To identify the share of Al replaced by In giving a volume per atom of 32.7 Å³ (tolerance 0.1 Å³) for Al2HgTe4 (I-4), we performed PBEsol calculations in GPAW at several settings. Runs are available at 0, 25, 50, 75 and 100 % and at no other settings.

A calculation at 25 % gives a value of 32.4 Å³. Since the first value is below the target and its dependence on the setting is not yet known, a second run at 50 % was made. The result is 32.7 Å³. This lies within the tolerance, and the search ends here.